Picking one of the crystals that contain yttrium by its maximum atomic spin moment

Task: among 9 crystals that contain yttrium, locate one whose maximum atomic spin moment lies within 0.200 μB of 7.072 μB. Each candidate gets its own PBEsol calculation in FLEUR MaX-R8.1. We take structures that were relaxed beforehand with PBE, not with the method of these calculations. For each candidate, the density of states near the Fermi level is already known from earlier calculations. The table collects these values.

| candidate | structure | DOS within 0.2 eV of the Fermi level (states/eV per atom) |
|---|---|---|
| Y4MgScFe2 | R-3m | 1.71 |
| SmY2ClO4 | P4/mmm | 0.75 |
| LaYFe2O6 | P4/mmm | 0.49 |
| YTiAl2O6 | P-3m1 | 0.28 |
| ErY | WC type | 8.87 |
| GdYP2 | R-3m | 0.11 |
| YFeO3 | cubic perovskite | 0.49 |
| GdYAs2 | R-3m | 0.11 |
| Y2MnFeO6 | Fm-3m | 0.27 |

Among crystals that contain yttrium, a higher density of states near the Fermi level mostly goes with a smaller maximum atomic spin moment, according to earlier results. The search uses this to pick candidates.

1. YFeO3 goes first, with a maximum atomic spin moment of 2.315 μB.
2. Too low. We pick GdYP2 with a lower density of states near the Fermi level of 0.11 states/eV per atom and obtain 6.960 μB.

This crystal is the one the search looks for, so it stops here.